Looking among 13 crystals of three elements for a mean nearest-neighbour distance of 2.057 Å within 0.050 Å. Mean nearest-neighbour distance is calculated for one candidate at a time, with PBE+D3(BJ) in VASP. Mean atomic mass is known for all candidates and listed here:

<table>
<tr><th>candidate</th><th>mean atomic mass (u)</th></tr>
<tr><td>BiSb3Te6 (Pm)</td><td>133.99</td></tr>
<tr><td>Mo2Se3S (P-6m2)</td><td>76.81</td></tr>
<tr><td>MgSn2O3 (P2_1/m)</td><td>51.62</td></tr>
<tr><td>AsHS3 (R-3)</td><td>34.42</td></tr>
<tr><td>Ti3Se4S2 (P-3m1)</td><td>58.18</td></tr>
<tr><td>Sn2CS2 (I4/mmm)</td><td>62.71</td></tr>
<tr><td>VAsO5 (P-1)</td><td>29.41</td></tr>
<tr><td>Al3B5N8 (Pm)</td><td>15.44</td></tr>
<tr><td>Zn2SbI (P3m1)</td><td>94.86</td></tr>
<tr><td>P2CO5 (Imm2)</td><td>19.24</td></tr>
<tr><td>WAsBr (P6_3mc)</td><td>112.89</td></tr>
<tr><td>Al2Bi2Te3 (R-3m)</td><td>122.10</td></tr>
<tr><td>VAsH (P3m1)</td><td>42.29</td></tr>
</table>

Earlier results for crystals of three elements show that those with a higher mean atomic mass mostly have a larger mean nearest-neighbour distance. This guides the choice.

Ti3Se4S2 first: 2.480 Å. This is too high, so a crystal with a lower mean atomic mass is taken next: P2CO5, whose mean atomic mass is 19.24 u. It gives 1.501 Å. Linear estimate from the last two results: mean atomic mass about 41.36 u. Closest remaining is VAsH, at 42.29 u, giving 2.075 Å. Done: VAsH gives 2.075 Å, in three runs.